Finding the right strain along [100] under uniaxial stress for a chosen density in Mg4SiGe (P4/mmm)

At which strain along [100] under uniaxial stress does the density of Mg4SiGe (P4/mmm) reach 2.668 g/cm³, to within 0.005 g/cm³? Calculations with PET-MAD-S 1.6+D3(BJ) in UPET can answer that. Not every setting is open to calculation. Runs can be carried out at -3, -1.5, 0, +1.5 and +3 % only.

The first run, at +3 %, gives 2.571 g/cm³.

It is well established that stretching a crystal usually lowers its density. Given that the current value is too low, +1.5 % is the natural next choice, and it yields 2.596 g/cm³.

Drawing a straight line through the last two results points to roughly −2.8 %. The closest setting on offer, −3 %, yields 2.670 g/cm³.

At −3 %, with 2.670 g/cm³, the target of 2.668 g/cm³ is reached within the tolerance.